### Share of Hf replaced by Ti as a handle on the lattice parameter a of Hf4ZnAu (C2/m)

Let's find, for Hf4ZnAu (C2/m), the share of Hf replaced by Ti at which the lattice parameter a is 11.5117 Å, allowing 0.0300 Å either way. The calculations are done with PBEsol in VASP. Our options for the calculation are 0, 25, 50, 75 and 100 %. Any answer has to be one of these.

The first run, at 75 %, gives 11.2292 Å. The result is too low. To find out which way to go, we need a second point, taken at 50 %, and it comes out at 11.4162 Å. That went the right way but not far enough, so we go on to 0 %, which gives 11.7886 Å. The results at 0 % and 50 % straddle the target. Going to 25 %, between them, we get 11.4985 Å. So we are within the tolerance of the target and can stop here.